Screening crystals of space group P3m1 for a target elastic constant C33

Using LAMMPS 22 Jul 2025 with Stillinger-Weber, I determine which of 12 crystals of space group P3m1 has an elastic constant C33 of 92.89 GPa, to within 2.00 GPa, by calculating one candidate after another. Earlier calculations give the following volume per atom for the candidates.

```
candidate     volume per atom (Å³)
Cd4SeS3                     25.525
Cd2Hg2SeS3                  25.699
ZnCd5Se3S3                  25.209
Zn3CdTeS3                   23.299
Zn3HgSe4                    24.022
Cd6TeSe5                    28.657
Cd3Te2S                     30.717
ZnHg3Se4                    26.626
ZnCdHg2Te2S2                27.817
Zn3TeSeS                    23.799
Cd4TeSe2S                   28.383
Zn3CdTe2Se2                 26.670
```

In earlier results for crystals of space group P3m1, the ones with a larger volume per atom have mostly shown a lower elastic constant C33. This guides which candidate I try next.

The first candidate is Cd2Hg2SeS3, which gives 107.66 GPa.

Since the result exceeds the target, I choose ZnCdHg2Te2S2, with a larger volume per atom of 27.817 Å³. It yields 93.08 GPa.

That matches the target of 92.89 GPa within the tolerance, and I stop after two runs.